Finding the biaxial strain in the (010) plane that gives TaNbCN (Pmm2) a chosen maximum zone-centre phonon frequency without LO shift

This section records a search for the biaxial strain in the (010) plane at which the maximum zone-centre phonon frequency without LO shift of TaNbCN (Pmm2) equals 613.13 cm⁻¹ to within 4.00 cm⁻¹. All runs used PET-OMat-S in UPET 0.3.1. The answer has to come from runs at -1.2, 0, +1.2 and +2.4 %, as I cannot run at any other setting.

My first run was at 0 %, and the result is 623.98 cm⁻¹. Since the result is too high and one run cannot show the direction, I ran a second calculation at +1.2 %. The result is 605.40 cm⁻¹. I stopped without a setting that matches. The target, 613.13 cm⁻¹, falls between the results at 0 % and +1.2 %, which are adjacent, and neither is close enough. The nearest result belongs to +1.2 % and is 605.40 cm⁻¹. Joining the two results by a straight line, I estimate that 613.13 cm⁻¹ would be reached at about +0.7 %.